In this exercise, we look for the pressure at which ScTaO4 (P-4m2) has a volume per atom of 10.34 Å³, to within 0.01 Å³. The calculations use r2SCAN in VASP 6.6.1. Keep in mind that runs exist for 0, 1.5, 3 and 4.5 GPa only.

The calculation at 0 GPa comes out at 10.57 Å³. So far the value is too high. Since pressure lowers the volume per atom, the next run uses 3 GPa, which gives 10.42 Å³. The linear estimate from the last two runs is about 4.6 GPa. Of the available settings, 4.5 GPa is nearest. It gives 10.34 Å³. The result is within the tolerance, and the search is finished after three runs.